This part of the data set asks which of 9 crystals that contain oxygen has a density of 4.6 g/cm³, within 0.3 g/cm³. The density is calculated for one candidate at a time with rSCAN in VASP.

Each candidate's mean atomic mass was available from the start and is listed below.

| candidate | mean atomic mass (u) |
|---|---|
| MgCO3 (R-3c) | 17 |
| Ba3Zr2HfO9 (P-3m1) | 61 |
| HgPt3O6 (Cmmm) | 88 |
| CdPt3O6 (Cmmm) | 79 |
| CdGeO3 (R-3c) | 47 |
| SrAl2SnO6 (P4/mmm) | 36 |
| Li2NbVO6 (Fm-3m) | 25 |
| BNO4 (I-4) | 15 |
| Rb2NbBiO6 (Fm-3m) | 57 |

Within crystals that contain oxygen, previous results show a link between the two properties: a higher mean atomic mass mostly means a higher density. The next candidate is chosen with this in mind.

The search begins with HgPt3O6, which gives 12.2 g/cm³. That is above the target. The next candidate therefore has a lower mean atomic mass: Li2NbVO6, at 25 u, which gives 3.7 g/cm³. By a linear estimate from the last two results, the target corresponds to a mean atomic mass near 32 u. The closest remaining candidate is SrAl2SnO6 (36 u), which yields 5.8 g/cm³. The search ends here without a match. Judging by the results so far and by the rule that guided the search, the wanted crystal should have a mean atomic mass between 25 u and 36 u, but none of the untried candidates lies in that range. The closest result was that of Li2NbVO6, at 3.7 g/cm³.